Which of 15 crystals that contain tin has a minimum direct gap of 3.2 eV, within 0.1 eV? We calculate the minimum direct gap for one candidate at a time, with PBEsol in VASP 6.6.1. For each candidate, earlier calculations provide the formation energy. We list these values below.

| candidate | formation energy (eV/atom) |
|---|---|
| Ca6SnO8 (Fm-3m) | -2.8418 |
| ZrPtSn2S8 (C2/m) | -0.6622 |
| Cs2SnBr6 (Fm-3m) | -1.4149 |
| GeSn3O8 (Cm) | -1.6724 |
| Cs2Sn2Br3Cl3 (P4mm) | -1.4045 |
| Ge3SnTe4 (C2/m) | -0.1303 |
| Y2MgSnO6 (P4/mmm) | -2.5548 |
| MgGeSnS3 (P3m1) | -0.6850 |
| BaMgSn2O6 (P4/mmm) | -1.9559 |
| Zn2SnO4 (I-42d) | -1.4764 |
| Ba3Sn4PbO12 (Pmm2) | -2.1005 |
| ZrSn2Pb3O9 (Amm2) | -1.8584 |
| AuSn2BiO6 (Pmm2) | -1.1221 |
| Na2ZnSnSe3S (Cm) | -0.7150 |
| SnSeO4 (Pnma) | -0.9297 |

Earlier results for crystals that contain tin show that those with a higher formation energy mostly have a smaller minimum direct gap. We use this to guide the choice.

Cs2SnBr6 goes first. It gives 1.3 eV. Too low. Ca6SnO8 has a lower formation energy, -2.8418 eV/atom. Its result is 3.2 eV. This crystal fits the target of 3.2 eV. We end the search here.